Goal: find which of 13 crystals of two elements comes to a transverse speed of sound of 1.6 km/s, within 0.1 km/s. I ran optB86b-vdW in VASP, one candidate after another. This table gives the mean atomic mass of each candidate, known before the search.

| candidate | mean atomic mass (u) |
|---|---|
| LiAl (Fd-3m) | 17.0 |
| Ga2Pt (antifluorite) | 111.5 |
| SnBi (rock salt) | 163.8 |
| YSb (rock salt) | 105.3 |
| YP (rock salt) | 59.9 |
| AlN (zinc blende) | 20.5 |
| GaN (zinc blende) | 41.9 |
| TaC (zinc blende) | 96.5 |
| SiGe (zinc blende) | 50.4 |
| YAs (rock salt) | 81.9 |
| YBi (rock salt) | 148.9 |
| YN (rock salt) | 51.5 |
| ScAl3 (Cu3Au type) | 31.5 |

The choice follows a trend seen earlier among crystals of two elements, where a higher mean atomic mass mostly goes with a lower transverse speed of sound.

1. I started with YSb, which gives 2.5 km/s.
2. To bring the value down I chose YBi, with a higher mean atomic mass (148.9 u). It gives 2.0 km/s.
3. Above the target, so I went to a higher mean atomic mass. SnBi (163.8 u) gives 1.6 km/s.

That is close enough to 1.6 km/s, so the search ends with this crystal.